### Adjusting the strain along [001] under uniaxial stress to reach a target minimum direct gap in SiGe5N8 (Pm)

At which strain along [001] under uniaxial stress does the minimum direct gap of SiGe5N8 (Pm) reach 2.154 eV? We allow a tolerance of 0.010 eV and find the answer with PBEsol+D3(BJ) calculations in SIESTA 5.4.2. The atomic positions and cell shapes come from an earlier relaxation with PBE. To answer this, we work with a short list of settings: -2, -1, 0, +1 and +2 %. No other settings can be used for the runs.

We begin at +1 %. This first run gives 2.131 eV. This is too low. From one run alone we cannot tell which way to move, so a second run is made at +2 %. It gives 2.054 eV. That step moved us away from the target. So we turn around and try -1 %, on the other side, which gives 2.248 eV. A linear estimate from the last two runs puts the target at about +0.5 %. The nearest setting we can use is 0 %, which gives 2.196 eV. Here no available setting gives the target. The neighbouring settings 0 % and +1 % give results on either side of 2.154 eV, yet both fall outside the tolerance. The nearest result comes from +1 %, which gives 2.131 eV. If we draw a straight line between the two results, it meets the target at about +0.6 %.